Which strain along [11-20] under uniaxial stress gives Ca2IN (R-3m) the band gap we want

The question here is at which strain along [11-20] under uniaxial stress the band gap of Ca2IN (R-3m) reaches 1.92 eV, within 0.01 eV. We answer it with PBEsol+D3(BJ) calculations in SIESTA. The available settings are -3, -2, -1 and 0 %, and no others can be run.

We start at 0 % and get 2.14 eV. The first run already used the setting at one end of the range, and the result came out too high. That leaves only the settings on one side, so the next run uses −1 %, which gives 2.08 eV. A linear estimate from the last two runs gives about −3.7 %. The nearest setting we can use is −3 %, and it gives 1.92 eV. With that, the result is inside the tolerance and no further runs are needed.